This search looks for the thickness of a film with (110) faces that gives AlRh (CsCl type) a surface energy of 2.08 J/m², within 0.01 J/m². Each run is a calculation with PET-MAD-S 1.6 in UPET. Runs were possible at a fixed set of values, namely 4.2, 6.4, 8.5 and 10.6 Å.

The first run, at 10.6 Å, gives 2.06 J/m². Starting at one end of the range gave a value below the target. The search can now only go in one direction. It continues with 8.5 Å. The result there is 2.08 J/m². This result is close enough to the target of 2.08 J/m². The search is over after two runs.